Worked example: searching crystals that contain copper for a given effective electron mass

The task is to find, among 11 crystals that contain copper, a crystal whose effective electron mass is 0.13 mₑ within 0.01 mₑ. Each candidate is computed in turn with r2SCAN in the unnamed plane-wave code.

Before starting, we collect the minimum direct gap of each candidate from earlier calculations in a table.

| candidate | minimum direct gap (eV) |
|---|---|
| InCu7O4 (C2/m) | 0.695 |
| Rb5CuSe3 (P-62m) | 0.721 |
| ZnCuAgSiS4 (I-4) | 1.538 |
| LiCuBrCl (P3m1) | 1.698 |
| Cu2Se (Pn-3m) | 1.915 |
| In2Cu2Te3S (C2) | 0.400 |
| GaCu2BSe4 (I-4) | 1.291 |
| NaLiCu2S2 (Immm) | 2.106 |
| GaIn2Cu3O6 (C2/m) | 0.820 |
| CuI (zinc blende) | 1.669 |
| ScAlCu2O4 (P-3m1) | 2.454 |

For crystals that contain copper, a larger minimum direct gap mostly goes with a larger effective electron mass, as earlier results show. We use this to choose.

For ZnCuAgSiS4, the first candidate, the result is 0.23 mₑ. To bring the value down, GaCu2BSe4 is calculated (minimum direct gap 1.291 eV, smaller): 0.13 mₑ. Since this crystal meets the target, the search is complete after two runs.